Sought here is the biaxial strain in the (100) plane at which SiGeSnN4 (Pm) attains a minimum direct gap of 1.51 eV, within 0.02 eV, as calculated with PBE in CP2K 2026.2. The crystal structures were relaxed with PBEsol before these calculations. Calculations can only be run at -4.5, -3, -1.5 and 0 %.

A first run at 0 % results in 1.69 eV. Because the opening run already used the outermost setting and came out too high, the search could move in one direction only. The next run used -1.5 %, with the result 1.62 eV. According to a straight line through the last two runs, about -3.9 % should meet the target. The run at -4.5 %, the closest setting, gives 1.34 eV. Drawing a straight line through the last two results puts the target near -2.7 %, so the next run is at -3 %. It gives 1.51 eV. Since the result falls within the tolerance of the target, the search ends.